The task was to identify which of 12 films with (100) faces has an ionisation energy of 5.198 eV within 0.080 eV. The ionisation energy was computed successively for individual candidates with PBE+D3(BJ) in GPAW 26.7.0. These calculations were performed on structures relaxed earlier with PBE. For each candidate, the band gap is already available from earlier calculations and is given in the table below.

| candidate | crystal structure | film | band gap (eV) |
|---|---|---|---|
| AlGaO3(100) | C2/m | 11.8 Å | 3.0 |
| ZnSiN2(100) | Pna2_1 | 7.9 Å | 2.0 |
| BiSbSe3(100) | Pnma | 5.8 Å | 1.0 |
| Ga2SbP(100) | Pmn2_1 | 6.2 Å | 0.7 |
| SnSiO4(100) | P-42_1m | 9.1 Å | 1.9 |
| InCuSe2(100) | Pmn2_1 | 8.3 Å | 0.4 |
| Al2O3(100) | C2/m | 5.8 Å | 4.2 |
| Al3AsN2(100) | Imm2 | 9.9 Å | 1.3 |
| LiBeP(100) | P4/nmm | 7.2 Å | 1.6 |
| Ga3In2P5(100) | Imm2 | 4.0 Å | 1.9 |
| NaBiS2(100) | Fdd2 | 10.2 Å | 1.0 |
| MgH2(100) | rutile | 13.5 Å | 3.3 |

Earlier results establish a tendency within films with (100) faces: those with a larger band gap mostly have a higher ionisation energy. The candidates were chosen with this in mind.

The search started with SnSiO4(100), whose ionisation energy comes out as 7.384 eV.

Since the result is too high, InCuSe2(100), whose band gap is smaller at 0.4 eV, was calculated next, giving 4.924 eV.

A straight line through the two most recent results meets the target at a band gap near 0.6 eV. The nearest remaining candidate, Ga2SbP(100) with 0.7 eV, gives 5.221 eV.

As this value matches the target within the tolerance, the search ends with this crystal, after three runs in total.